The question addressed here is which of 10 crystals of space group Cmcm reaches a volume per atom of 12.5 Å³, allowing a deviation of 1.0 Å³. Candidates were calculated singly with PBE in CP2K 2026.2.

The known mean atomic masses of the candidates are as follows.

| candidate | mean atomic mass (u) |
|---|---|
| LiBi2 | 142 |
| ZrAl | 59 |
| CsCu2Br3 | 83 |
| YRe2SiC | 100 |
| CsCu2Cl3 | 61 |
| MgSeO4 | 28 |
| SrPb | 147 |
| CsCu2I3 | 107 |
| LiClO4 | 18 |
| WSiGe | 95 |

In earlier results for crystals of space group Cmcm, crystals with a higher mean atomic mass have mostly shown a larger volume per atom. This observation is used to choose among the candidates.

For ZrAl, the first candidate, the calculated volume per atom is 19.9 Å³. As the result exceeds the target, the search moves to a lower mean atomic mass. The next candidate, MgSeO4 (28 u), yields 13.0 Å³. This is the crystal that was looked for, and the search concludes after two runs.